### A crystal with the wanted Young's modulus among crystals that contain lithium

We search 14 crystals that contain lithium for one with a Young's modulus of 223.85 GPa, give or take 8.00 GPa, running PET-OMat-S in UPET for one candidate at a time.

The table lists the mean nearest-neighbour distance of every candidate, taken from earlier calculations.

| candidate | structure | mean nearest-neighbour distance (Å) |
|---|---|---|
| Li2Ga2Te3Se | Fmm2 | 2.569 |
| Li6Zn2Ir6GeSn | Fmm2 | 2.588 |
| Li4SiGeS6 | P1 | 2.237 |
| Li2TaAsO6 | R-3 | 1.896 |
| Li2IrMoO6 | R-3 | 1.946 |
| LiGaGe | half-Heusler | 2.602 |
| Li2In2SeS3 | C2 | 2.480 |
| Li2MnSn | Heusler | 2.791 |
| Li2TiAl | Heusler | 2.684 |
| K4Li2AsP | Amm2 | 2.916 |
| Li2Ga2SiGe | P-4m2 | 2.564 |
| Li2NbVO6 | R3 | 1.872 |
| LiLaCdAs2 | Pmmm | 2.822 |
| Li6ZnGa2 | C2/m | 2.606 |

Earlier results for crystals that contain lithium show that those with a larger mean nearest-neighbour distance mostly have a lower Young's modulus. This guides the choice of candidates.

Li2TaAsO6 goes first, with a Young's modulus of 273.56 GPa. Too high. We pick Li2IrMoO6 with a larger mean nearest-neighbour distance of 1.946 Å and obtain 225.94 GPa. This crystal is the one the search looks for, so it stops here.